Which of 12 crystals of space group Fmmm has a maximum zone-centre phonon frequency without LO shift of 202.1 cm⁻¹, within 3.0 cm⁻¹? To answer this, we calculated the maximum zone-centre phonon frequency without LO shift of the candidates one at a time, with EAM in LAMMPS.

Previous calculations provide the volume per atom for all candidates, which are summarised in the table that follows.

| candidate | volume per atom (Å³) |
|---|---|
| TaMo6 | 15.9 |
| Ti2W5 | 16.3 |
| TaW4 | 16.2 |
| W6Mo | 15.8 |
| Fe2Co3Pt3 | 12.4 |
| TaW6 | 16.1 |
| TiW6 | 16.1 |
| TaW2 | 16.4 |
| Fe2Co3Pd3 | 12.8 |
| Fe4Ni | 11.5 |
| W2Mo3 | 15.8 |
| Fe2Co3Ni3 | 11.2 |

Among crystals of space group Fmmm, a larger volume per atom has generally gone together with a lower maximum zone-centre phonon frequency without LO shift in earlier results, so the search was steered accordingly.

1. We began with TaW4 and obtained a maximum zone-centre phonon frequency without LO shift of 225.0 cm⁻¹.
2. Since the value lay above the target, the next candidate was TaW2, which has a larger volume per atom of 16.4 Å³, and its calculation returned 200.1 cm⁻¹.

The search therefore stopped with this crystal as the one being looked for.